Searching films that contain indium for a chosen band gap

The target is a band gap of 1.60 eV, within 0.07 eV, and the candidates are 13 films that contain indium. Calculations with r2SCAN in VASP are run for one of them at a time. The following table lists the mean nearest-neighbour distance for each candidate, taken from earlier calculations.

```
candidate	crystal structure	film	mean nearest-neighbour distance (Å)
In3As2N(100)	I-4m2	8.1 Å	2.38
In5Sb3P2(100)	Imm2	4.4 Å	2.59
AlIn2SbP2(11-20)	P-3m1	5.7 Å	2.60
Sc2InNi2(100)	P4/mbm	7.1 Å	2.56
GaIn2Sb3(010)	Imm2	13.5 Å	2.73
In2AsP(11-20)	R3m	6.3 Å	2.56
YScInN3(010)	Imm2	7.0 Å	2.29
Al2InSb3(100)	I-4m2	8.9 Å	2.69
Ga2In3As3P2(11-20)	R3m	6.2 Å	2.48
YIn3(111)	Cu3Au type	7.9 Å	3.19
Al2InSbAs2(100)	Imm2	8.4 Å	2.51
In2TeSe(11-20)	R-3m	8.5 Å	2.87
ScInN2(010)	Pmmn	9.2 Å	2.25
```

In earlier results for films that contain indium, the mean nearest-neighbour distance and the band gap mostly move in opposite directions: a larger mean nearest-neighbour distance tends to come with a smaller band gap. This informs which candidate we take.

We start with AlIn2SbP2(11-20), which gives 0.00 eV.

The value falls short, so we go to ScInN2(010), whose mean nearest-neighbour distance of 2.25 Å is smaller. We obtain 1.73 eV.

The straight line through the two most recent results meets the target at a mean nearest-neighbour distance near 2.28 Å. So YScInN3(010) is next, at 2.29 Å, and it gives 1.60 eV.

This crystal satisfies the requirement, and we can stop after three runs.